The target is an effective electron mass of 1.8 mₑ, with a tolerance of 0.1 mₑ, and the candidates are 12 crystals that contain vanadium. Their effective electron mass is calculated one by one with PBEsol in VASP. The band gap of each candidate, known from earlier calculations, is listed in the table below.

\begin{tabular}{lr}
\hline
candidate & band gap (eV) \\
\hline
VAlO4 (P-42\_1m) & 0.9 \\
BiVO4 (I4\_1/amd) & 2.5 \\
V2BiSbO8 (P422) & 0.7 \\
NbVO5 (P2/m) & 1.0 \\
VZnAsO6 (Cm) & 2.2 \\
Ca3VSe4 (Pm-3m) & 0.6 \\
MgVSbO6 (Cm) & 1.8 \\
LuVO4 (I4\_1/a) & 2.5 \\
VPb2Se2ClO8 (P2\_1) & 1.3 \\
Li2TaVS6 (R3) & 0.4 \\
Sr3VMnO8 (R3m) & 1.1 \\
Mg2VBO6 (R3) & 2.9 \\
\hline
\end{tabular}

Among crystals that contain vanadium, earlier results show that those with a larger band gap mostly also have a larger effective electron mass. This trend guided the choice of candidates.

Starting with LuVO4, the calculated effective electron mass is 2.1 mₑ. The value exceeds the target, and the search therefore moves to a smaller band gap. For VZnAsO6, with a band gap of 2.2 eV, the result is 2.4 mₑ. Against the rule of thumb, VZnAsO6 lies further from the target than the previous candidate. Evidently the band gap is not all that counts, and further candidates are considered. Since the result lies above the target, the next candidate should have a smaller band gap. This is VPb2Se2ClO8, with 1.3 eV, and its calculation gives 2.1 mₑ. The last two results define a straight line that reaches the target at a band gap of about 0.4 eV. Of the candidates not yet calculated, Li2TaVS6 (0.4 eV) is closest, and its result is 0.5 mₑ. A straight line through the last two results puts the target at a band gap of about 1.1 eV. Of the remaining candidates, Sr3VMnO8 comes nearest, with 1.1 eV, and it gives 1.8 mₑ. This crystal therefore meets the target of 1.8 mₑ, and no further candidates need to be examined.